We want to find, among 10 crystals of space group P-4m2 that contain oxygen, one with a shear modulus of 76 GPa (within 2 GPa). Each candidate is calculated in turn using PBEsol in VASP 6.6.1.

Earlier calculations give the formation energy for every candidate, listed below.

```
candidate      formation energy (eV/atom)
CdCuO2                            −0.7764
Na3Ag3I2O2                        −0.7724
ZrNbO4                            −2.9908
Lu2TaNbSi4O16                     −3.0896
ZrHfSn2O8                         −2.6249
Cd2SeO                            −0.7349
ZrHfGe2O8                         −2.5845
Zn3CdO4                           −1.3515
ZrHfO4                            −3.5917
MgZnCd2O4                         −1.5333
```

Among crystals of space group P-4m2 that contain oxygen, the earlier results show a trend: a higher formation energy mostly comes with a lower shear modulus. This tells us where to look.

For the first calculation I took Cd2SeO. The result is 14 GPa. Since the result is too low, I moved to a crystal with a lower formation energy, namely ZrNbO4 (−2.9908 eV/atom), which gives 75 GPa. With this result the crystal counts as a match for 76 GPa, and no further candidates need to be checked.